## Adjusting biaxial strain in the (010) plane in Ag2Te (P2_1/c) until the mean nearest-neighbour distance matches the target

I am searching for the biaxial strain in the (010) plane that brings the mean nearest-neighbour distance of Ag2Te (P2_1/c) to 2.899 Å, within 0.003 Å. Each run is an r2SCAN calculation in VASP. I can only run the calculations at -0.8, 0, +0.8 and +1.6 %.

At 0 % the result is 2.864 Å. The current value is too low, and stretching a crystal usually moves its atoms apart. That points me to +0.8 %, which came out at 2.882 Å. By a straight line through the last two results, the target lies at about +1.56 %. I ran the nearest setting, +1.6 %, and got 2.900 Å. Good enough: the result is within tolerance, and I made three runs in total.